# Tuning the mean nearest-neighbour distance of GaInS2 (P-6m2) by pressure

Goal: find the pressure at which the mean nearest-neighbour distance of GaInS2 (P-6m2) equals 2.408 Å to within 0.001 Å. Method: PBEsol+D3 calculations in GPAW 26.7.0. Runs can be done at 0, 0.5, 1, 1.5 and 2 GPa, and at no other setting.

The first run, at 0 GPa, gives 2.424 Å.
At this point the result is too high. It is known that pressure usually brings the atoms closer together. Applying this, the next setting is 1 GPa, and the run gives 2.416 Å.
A straight line through the last two runs reaches the target at about 2.00 GPa. The nearest available setting is 2 GPa, and it gives 2.409 Å.
No further runs are needed, because this value is within the tolerance. In total, the search took three runs.